To find the biaxial strain in the (110) plane at which the product of resistivity and mean free path of K (bcc) comes to 21.447 ×10⁻¹⁶ Ω m² within 0.020 ×10⁻¹⁶ Ω m², we ran PBEsol calculations in the unnamed code. Runs were only possible at -2.4, -1.6, -0.8 and 0 %.

Starting at 0 %, we obtained 21.752 ×10⁻¹⁶ Ω m².
After the first run at the end of the range gave too high a value, the only settings left were on one side of it. We ran −0.8 % next. The result was 21.723 ×10⁻¹⁶ Ω m².
The step had been in the right direction but too small. A run further on, at −2.4 %, gave 21.438 ×10⁻¹⁶ Ω m².
With that, the target was met and the search was closed.
Interpolating between the runs put the exact value of 21.447 ×10⁻¹⁶ Ω m² at about −2.349 %.

Below, the runs described so far are listed in the order they were carried out.

| strain (%) | resistivity × mean free path (×10⁻¹⁶ Ω m²) |
|---|---|
| 0 | 21.752 |
| −0.8 | 21.723 |
| −2.4 | 21.438 |